Runs with LDA in GPAW are used to find a crystal with an effective electron mass of 0.9 mₑ, within 0.1 mₑ. There are 10 crystals that contain arsenic to choose from, and they are calculated one at a time. The crystal structures had been relaxed with r2SCAN before these calculations.

Earlier calculations give the band gap for every candidate. They are listed below.

```
candidate,structure,band gap (eV)
Al3GaIn2Sb2As4,Cm,0.331
AlIn3As2P2,Cmm2,0.453
AlGa4As5,Cm,0.577
Li2ScAsS4,C2/m,1.482
TiRhAs,half-Heusler,0.772
Sc2AlGaAs4,Amm2,0.462
CsZnAs3O6,R3,2.813
Al3BAs2P2,Pm,0.579
Ga4As3F3,Cm,0.649
Al6AsP5,C222,1.342
```

Within crystals that contain arsenic, the effective electron mass is mostly larger where the band gap is larger. This rule from earlier results directs the search. A first calculation for TiRhAs yields an effective electron mass of 0.6 mₑ. This result is too low. A crystal with a larger band gap is therefore next. This is Al6AsP5, with a band gap of 1.342 eV. It gives 0.3 mₑ. Al6AsP5 does not follow the rule of thumb. Its result lies further from the target. Clearly the band gap is not the whole story, and the search continues. Since the value falls short of the target, the search turns to a crystal with a larger band gap, namely CsZnAs3O6 (2.813 eV). The result is 1.0 mₑ. The tolerance is met. The search ends after three runs.